To find which of 12 crystals of space group Pmmm that contain nickel reaches a Debye temperature of 416.17 K (within 4.00 K), I ran EAM in LAMMPS 22 Jul 2025 on one candidate after another. I collected the volume per atom of the candidates from earlier calculations in this table:

\begin{tabular}{lr}
\hline
candidate & volume per atom (Å³) \\
\hline
Co2NiPd & 12.184 \\
Fe3Ni5Pt4 & 11.985 \\
Fe2CoNi2Pt3 & 12.219 \\
Fe3Ni4Pt & 11.325 \\
Fe2CoNi5 & 11.123 \\
NiCu7Ag2Pt2 & 12.940 \\
Fe2CoNi3Pt2 & 11.659 \\
Fe2Ni5Pt & 11.294 \\
Fe2Ni4PdPt & 11.927 \\
Fe2CoNi4Pd & 11.683 \\
CoNi4PdPt2 & 12.174 \\
FeNi2Pt & 11.535 \\
\hline
\end{tabular}

For crystals of space group Pmmm that contain nickel, earlier results show that those with a larger volume per atom mostly have a lower Debye temperature, so I used that to guide the choice.

1. The first run, on Co2NiPd, gives 343.45 K.
2. That is too low. The next candidate has a smaller volume per atom. It is Fe3Ni4Pt, at 11.325 Å³, and it gives 340.30 K.
3. That result for Fe3Ni4Pt goes against the trend, so the volume per atom alone doesn't decide it. I continued from this point. To bring the value up, Fe2CoNi5 is chosen for its smaller volume per atom (11.123 Å³). Result: 414.59 K.

So this crystal is the answer, after three runs.